**On the share of Cu replaced by Fe required for a given density of states near the Fermi level in Cu2AgSn (P2_1/m)**

Using the unnamed code and r2SCAN+rVV10, a series of runs was performed on Cu2AgSn (P2_1/m) to locate the share of Cu replaced by Fe at which its density of states near the Fermi level equals 0.288 states/eV per atom within 0.004 states/eV per atom. Runs can be carried out at 0, 6.25, 12.5 and 25 % and at no other settings.

Starting at 25 %, the calculation returns 0.319 states/eV per atom. With the first run at the outermost setting and its value too high, only settings on the opposite side are left to consider. The next run, at 12.5 %, gives 0.286 states/eV per atom. As this lies within the tolerance around the target value, 0.288 states/eV per atom, the search stops here after two runs.